Calculations with PBE in Quantum ESPRESSO 7.5 were run one candidate at a time to find which of 14 crystals of 5 elements gives a band gap of 1.09 eV within 0.08 eV.

Values of formation energy for all candidates, taken from previous calculations, were as follows.

| candidate | formation energy (eV/atom) |
|---|---|
| AlGaIn3As2P3 (Cm) | −0.3252 |
| Ba6Na2BiSbO12 (R-3) | −2.1573 |
| ZrAlAg2BO6 (R3m) | −1.9225 |
| NaLiMgMn3O8 (R3m) | −1.9389 |
| Ti8VAlC3N3 (P3m1) | −1.0672 |
| Cs2InBiBr4Cl2 (I4/mmm) | −1.3554 |
| Sc3Ge2BiTe4Se4 (Pmm2) | −0.7524 |
| ScZr2HfCu4Si8 (I4mm) | −0.4843 |
| Bi2Sb2PClO4 (Cm) | −0.8759 |
| AlIn5SbAs4P (Pm) | −0.2297 |
| CsRbHf2Cu2N4 (I-42m) | −0.5591 |
| Lu2TaNbSi4O16 (P-4m2) | −2.9355 |
| AlGaInSbAs2 (Pmn2_1) | −0.2422 |
| Al3InAsPN2 (Pm) | −0.4571 |

Earlier results for crystals of 5 elements showed that those with a higher formation energy mostly had a smaller band gap. This trend was used to choose the next candidate.

AlGaInSbAs2 was calculated first. Its band gap came out at 0.00 eV. The value was below the target. Cs2InBiBr4Cl2 followed, with a lower formation energy of −1.3554 eV/atom, and yielded 0.95 eV. With the result too low, the search moved to a lower formation energy: ZrAlAg2BO6 (−1.9225 eV/atom), which gave 0.96 eV. Since the value fell short of the target, Ba6Na2BiSbO12 was chosen for its lower formation energy of −2.1573 eV/atom. The result was 1.94 eV. A linear estimate from the last two results placed the target near a formation energy of −1.9536 eV/atom. The closest remaining candidate, NaLiMgMn3O8 at −1.9389 eV/atom, returned 1.12 eV. The requirement was met, and no further crystals were examined.